This section describes a search among 10 crystals of space group Pm-3m for a longitudinal speed of sound of 3.58 km/s (tolerance 0.20 km/s). Candidates were calculated sequentially with GFN1-xTB in tblite 0.8.0. Earlier calculations provide the volume per atom for every candidate. These values are collected in the following table.

```
candidate  volume per atom (Å³)
Cu3AgBr4                 21.357
Si4Ge3Sn                 18.845
Ag4Br3Cl                 24.371
TiGa3N4                   9.959
Al4AsP3                  16.954
CuAg3Br4                 23.927
ZrV3C4                    9.616
Ag4BrCl3                 22.623
Ti4C3N                    9.665
ScGa3N4                   9.774
```

The choice of the next candidate draws on earlier results for crystals of space group Pm-3m, in which a larger volume per atom was mostly accompanied by a lower longitudinal speed of sound.

The first candidate is Ag4Br3Cl, for which the longitudinal speed of sound comes out at 3.35 km/s.

Since the result is too low, a candidate with a smaller volume per atom was selected, namely CuAg3Br4 (23.927 Å³), which gives 3.46 km/s.

This crystal meets the requirement, and no further candidates were examined.